The problem is to find the biaxial strain in its plane at which the film height of HfTeSe (single layer) reaches 3.22 Å, within 0.01 Å. Calculations with PBEsol in VASP are used to answer it. Runs may be carried out at 0, +1.5, +3 and +6 %, and at no other settings.

A first calculation at 0 % gives a value of 3.34 Å. The first run was made at the extreme setting, and the value obtained is too high. Only settings on one side remain, so +3 % is taken next. It gives 3.22 Å. The result therefore meets the target within the tolerance. In total, two runs were needed.